The question here is at which biaxial strain in the (0001) plane the elastic constant C33 of AlN (wurtzite) reaches 296 GPa, within 4 GPa. I answered it with PBEsol calculations in Quantum ESPRESSO. Only a fixed set of settings could be run, namely -1, 0, +1 and +2 %.

My first calculation was made at 0 % and gave 357 GPa. The result lay above the target, and with only one run the direction was unclear. A run at -1 % gave 386 GPa.

A straight line through the last two runs reaches the target at about +2.1 %. The nearest available setting is +2 %, and it gave 298 GPa. This is within the tolerance, so the search ended there after three runs.